The search concerns 14 crystals that contain niobium, and the goal is a density of states near the Fermi level of 1.226 states/eV per atom, within 0.040 states/eV per atom. With r2SCAN in the unnamed plane-wave code, the candidates are calculated one at a time.

Each candidate has a mean nearest-neighbour distance known from earlier calculations. These values appear in the following table.

| candidate | structure | mean nearest-neighbour distance (Å) |
|---|---|---|
| TaNbCoRu5 | Immm | 2.7114 |
| ZrTi2NbN4 | P4mm | 2.1146 |
| Nb7W | I4/mmm | 2.8326 |
| TaNbMo | I4mm | 2.7706 |
| Nb4WC2N3 | P-6m2 | 2.2177 |
| NbC | zinc blende | 2.0925 |
| NbVSi2 | Pmmm | 2.5463 |
| NbRhIr2 | P4/mmm | 2.7470 |
| TaNbB2 | P-6m2 | 2.2235 |
| TiTaNbRu3 | P4mm | 2.6677 |
| Zr2NbSi2 | P4/mbm | 2.5944 |
| Ti5Nb | P-62m | 2.8994 |
| NbCu2Ir | P4/mmm | 2.6231 |
| HfNbSi2 | Immm | 2.6382 |

Among crystals that contain niobium, a larger mean nearest-neighbour distance has mostly gone together with a higher density of states near the Fermi level in earlier results, and the search makes use of this.

For NbCu2Ir, the first candidate, the calculation gives 0.897 states/eV per atom. The result lies below the target. The next candidate therefore has a larger mean nearest-neighbour distance, namely Nb7W at 2.8326 Å, and gives 1.232 states/eV per atom. This crystal is the one sought, and the search ends after two runs.